Our search covers 13 crystals that contain zinc. The target is a band gap of 2.500 eV with a tolerance of 0.100 eV. Each step is one calculation with LDA in GPAW. Before these calculations, each structure had been relaxed with PBEsol. The mean atomic mass is already known for every candidate. It is listed below.

```
candidate	structure	mean atomic mass (u)
ZnCdO2	P3m1	52.4
Mg2Zn3HgTe6	P3m1	100.9
MgZn3O4	Cm	35.6
ZnCr2Se4	spinel	69.3
CaZnC2O6	R-3	22.5
Zn2HgTe2Se	P3m1	110.9
Zn13Fe	C2/m	64.7
Zn3Hg3Te4Se2	P3m1	122.2
TiZn	CsCl type	56.6
Mg5Zn3Cd2Te10	Pm	90.9
Zn3SnO4	Cm	47.4
Zn4Se3S	P-43m	66.3
CaZnO2	Pmmn	34.4
```

We can make use of earlier results for crystals that contain zinc. In those, the mean atomic mass and the band gap mostly move in opposite directions, so a higher mean atomic mass points to a smaller band gap.

First in line is Zn3SnO4. The calculated band gap is 0.760 eV. Too low. To bring the value up, we move to a lower mean atomic mass. The next candidate is CaZnC2O6 with 22.5 u, and it gives 3.941 eV. The last two results define a straight line. It reaches the target at a mean atomic mass of roughly 33.8 u, so we take CaZnO2, with 34.4 u. The result is 2.432 eV. This is within the tolerance of the target, so this crystal is the one we were looking for.